Searching crystals that contain nitrogen for a chosen minimum direct gap

Among 8 crystals that contain nitrogen, we look for a minimum direct gap of 2.265 eV, within 0.100 eV. Calculations with B3LYP in VASP handle one candidate at a time. Before these calculations, the structures had already been relaxed with PBEsol.

We already know the mean atomic mass of all candidates. Here it is:

```
candidate     structure  mean atomic mass (u)
AlGa2N3            P3m1                    35
Hf3Si3N8             R3                    52
Si4GePbN8         F-43m                    36
LiCdN      half-Heusler                    44
Zr3N4             Fd-3m                    47
Sn3N4             Fd-3m                    59
Ge3N4             Fd-3m                    39
Si3N4             Fd-3m                    20
```

Among crystals that contain nitrogen, a higher mean atomic mass usually goes with a smaller minimum direct gap. The search uses this as a guide.

Starting with Si3N4, we get 5.353 eV.

This is above the target. A candidate with a higher mean atomic mass should help, and Zr3N4 has one, at 47 u. Its result is 2.203 eV.

The result falls within the tolerance. This is the crystal the search set out to find.